The task is to find the biaxial strain in the (001) plane that brings the minimum direct gap of BaZrTiSnO6 (P4mm) to 2.42 eV, within 0.01 eV, with r2SCAN calculations in VASP 6.6.1. Calculations are available only at -2.25, -1.5, -0.75 and 0 %.

Starting at 0 %, the result is 2.36 eV.

The first run, at the extreme end of the available settings, gives a value below the target, so only the settings on one side remain. The next is -0.75 %, which gives 2.43 eV.

This is close enough to the target, and two runs suffice.

An interpolation between the runs places exactly 2.42 eV at about -0.643 %.